Which of 10 crystals that contain gallium has an effective hole mass of 0.211 mₑ, within 0.007 mₑ? I calculate the effective hole mass with PBE+D3 in SIESTA 5.4.2, one candidate at a time. For the structures, I used the result of a relaxation with PBEsol done before these runs.

The minimum direct gap of each candidate is known from earlier calculations and is listed below.

```
candidate	structure	minimum direct gap (eV)
Al4GaSb3P2	R3m	0.33
AlGaInN3	P2_1	1.86
GaAlSb2	P3m1	0.43
GaBSbAs	R3m	0.99
AlGa2AsP2	P3m1	1.64
Ga8AsP7	Cm	1.02
AlGaIn2Sb4	I-4	0.35
GaAlAs2	P3m1	0.88
Ga3SbAsP	Imm2	0.44
AlGa4Sb5	R3m	0.31
```

The choice follows what earlier results show for crystals that contain gallium, namely that the effective hole mass tends to rise with the minimum direct gap. I start with GaBSbAs, which gives 0.159 mₑ. Below the target. A crystal with a larger minimum direct gap comes next, Ga8AsP7 with 1.02 eV, giving 0.212 mₑ. The result lies within the tolerance, so this crystal is the one sought.